It was to be found at which biaxial strain in the (010) plane the mean nearest-neighbour distance of Si7GeSn2 (Cm) comes to 2.4351 Å, within 0.0030 Å. For this, calculations were run with PET-OMat-S in UPET. The settings at which runs are possible are limited to -2, -1, 0, +1 and +2 %.

A first run was made at 0 % and gave 2.4202 Å. So far the value is too low. The next setting, +2 %, was picked on the side indicated by the fact that stretching a crystal usually moves its atoms apart, and it gave 2.4487 Å. By a linear estimate through the last two runs, about +1.0 % would be needed. At +1 %, the nearest setting available, 2.4343 Å was obtained. The tolerance is met by this value, so the search was concluded.

Below, each of the runs is listed in the order in which it was done.

```
strain (%)  mean nearest-neighbour distance (Å)
0                                        2.4202
2                                        2.4487
1                                        2.4343
```